Minimum direct gap among crystals that contain potassium

The candidates are 15 crystals that contain potassium. The goal is a minimum direct gap of 3.543 eV, within 0.200 eV. We calculate the minimum direct gap of one candidate after another, with rSCAN in GPAW. Before these calculations, the structures were relaxed with PBEsol.

Each candidate's mean atomic mass is known in advance. It is given below.

| candidate | structure | mean atomic mass (u) |
|---|---|---|
| RbKPtI6 | F-43m | 120 |
| KSnP | P6_3mc | 63 |
| KLaC2O6 | Cm | 30 |
| KScHf2O6 | I-42m | 54 |
| KF | rock salt | 29 |
| KP2HO6 | R32 | 20 |
| K2PtBr6 | P4/mnc | 84 |
| KAgB2H8 | P3m1 | 15 |
| KLiTa2O6 | R3 | 50 |
| K2CuAsCl6 | Fm-3m | 43 |
| KLiBi2O6 | R3 | 56 |
| KClO3 | R3m | 25 |
| K2PtI6 | P4/mnc | 115 |
| KScTi2O6 | I-42m | 28 |
| K2CuSbCl6 | Fm-3m | 48 |

Earlier results for crystals that contain potassium show that a higher mean atomic mass mostly goes with a smaller minimum direct gap. We use this to choose.

KLiTa2O6 is calculated first. Its minimum direct gap is 5.078 eV. This is too high, so we need a higher mean atomic mass. K2PtBr6 has 84 u. Its result is 1.617 eV. From the last two results, a straight line points to a mean atomic mass near 65 u. KSnP is nearest among the rest, at 63 u. It gives 1.365 eV. This is further from the target, not closer. So the mean atomic mass is not the only factor. We go on with the search after KSnP. Since the result is below the target, I picked a crystal with a lower mean atomic mass: KScHf2O6, at 54 u. It gives 3.690 eV. This crystal matches the target. The search ends.